**Finding a wanted change in volume per atom within oxygen-doped crystals**

Which of 14 oxygen-doped crystals has a change in volume per atom of 0.683 %, within 0.100 %? To answer this, PBE calculations in Quantum ESPRESSO were run for one candidate at a time. The distance to the site's neighbours of each candidate was known from earlier calculations and is listed below.

```
candidate  crystal structure                                                                defect  mean distance to neighbours (Å)
BaGa2H2                P-3m1                                             O-doped, cell of 30 atoms                           1.9360
Ti4C3N                 Pm-3m                                             O-doped, cell of 32 atoms                           2.2096
TaN                NiAs type                                             O-doped, cell of 36 atoms                           2.2601
Ti2C                    R-3m                                             O-doped, cell of 36 atoms                           2.1200
Si3Ge3N8                  Pm                                             O-doped, cell of 28 atoms                           1.8817
Cs3Y3N2                P-62m                                             O-doped, cell of 24 atoms                           2.2942
Zr4CN3                  Cmmm                                             O-doped, cell of 32 atoms                           2.3844
Ga2PN                  P-4m2                                             O-doped, cell of 32 atoms                           2.1825
YIn3N4                 Pm-3m                                             O-doped, cell of 32 atoms                           2.4408
GaN                   Cmc2_1  O-doped, +1.5% biaxial strain in the (11-20) plane, cell of 32 atoms                           2.0659
SiGe5N8                   Pm                                             O-doped, cell of 28 atoms                           1.9244
Zr2HfN3               I4/mmm                                             O-doped, cell of 30 atoms                           2.3564
TaNb3C2                 P3m1                                             O-doped, cell of 24 atoms                           2.2300
LiHF2                   R-3m                                             O-doped, cell of 32 atoms                           1.0405
```

For oxygen-doped crystals, earlier results indicated that the change in volume per atom was mostly smaller when the distance to the site's neighbours was larger. Candidates were picked on that basis.

The search began with O-doped Zr4CN3, which gave 0.145 %. Below target, so the search moved to a smaller distance to the site's neighbours: O-doped TaNb3C2 (2.2300 Å) gave -0.356 %. The rule of thumb failed for O-doped TaNb3C2, whose result lay further from the target. The distance to the site's neighbours was therefore not the whole story, and the search proceeded. Since the value fell short of the target, O-doped SiGe5N8 was chosen for its smaller distance to the site's neighbours of 1.9244 Å. Its result was 1.810 %. A linear estimate from the last two results placed the target near a distance to the site's neighbours of 2.0834 Å. The closest candidate left was O-doped GaN, at 2.0659 Å, which gave 0.686 %. This crystal met the target, so the search stopped here.